**Finding a crystal with a wanted ionisation energy among films that contain beryllium**

Using PBE in GPAW, we will calculate the ionisation energy of 10 films that contain beryllium one by one until we find one at 5.478 eV, allowing a deviation of 0.050 eV. Before these calculations, the crystal structures had been relaxed with PBEsol.

Here is the band gap of every candidate, taken from earlier calculations:

```
candidate        crystal structure                     film  band gap (eV)
BeCdSeS(11-20)                 R3m                    7.7 Å            2.3
BeTe(110)              zinc blende                   11.9 Å            1.7
BeSnP2(110)                  I-42d                    9.5 Å            0.5
LiBeBO3(010)                   P-1                    4.0 Å            4.4
MgBeO2(11-20)                 P3m1                   10.5 Å            3.5
BeGeAs2(11-20)                P3m1                    7.6 Å            0.7
ZnBeS2(11-20)                  R3m                    9.0 Å            2.7
BeO(11-20)                wurtzite                   10.8 Å            6.8
Mg2BeSi3N6(110)                  –  10 Å, Be at the surface            2.8
Mg4Be2Ge3(111)                   –  11 Å, Be at the surface            0.2
```

Since earlier results for films that contain beryllium show that a larger band gap mostly comes with a higher ionisation energy, the band gap gives us a hint about where to look. The first candidate is MgBeO2(11-20), and its ionisation energy comes out as 5.225 eV. Because the result is too low, we choose LiBeBO3(010), whose band gap of 4.4 eV is larger. Its result is 5.445 eV. That value is close enough to the target of 5.478 eV, and this crystal is the one the search was after. It took two runs.